The aim of this search is to find the strain along [1-100] under uniaxial stress at which the volume per atom of PdTe2 (CdI2 type) reaches 25.26 Å³, within 0.01 Å³. Each run is a MACE-MPA-0 calculation in MACE. No run can be made at settings other than -2, -1, 0, +1 and +2 %.

Starting at 0 %, the calculation returns 25.41 Å³.

So far the value is too high. It is known that stretching a crystal usually gives it more volume, and this points to -1 % as the next setting. The run there returns 25.34 Å³.

A straight line through the last two runs reaches the target at about -2.1 %. The nearest available setting is -2 %, which gives 25.26 Å³.

The search is complete after three runs, because this value is within the tolerance.